# Finding the biaxial strain in the (0001) plane that gives Al3Ga2As2P3 (R3m) the wanted mean nearest-neighbour distance

This page tracks a search: what biaxial strain in the (0001) plane brings the mean nearest-neighbour distance of Al3Ga2As2P3 (R3m) to 2.407 Å, to within 0.001 Å? The calculations use PET-OMat-S in UPET 0.3.1. Only -1.5, -0.75, 0, +0.75 and +1.5 % are available as settings for the runs.

The first run, at -1.5 %, gives 2.396 Å. With the value too low, we turn to 0 %, because stretching a crystal usually moves its atoms apart. This run gives 2.407 Å. This lies within the tolerance, so the search stops here after two runs.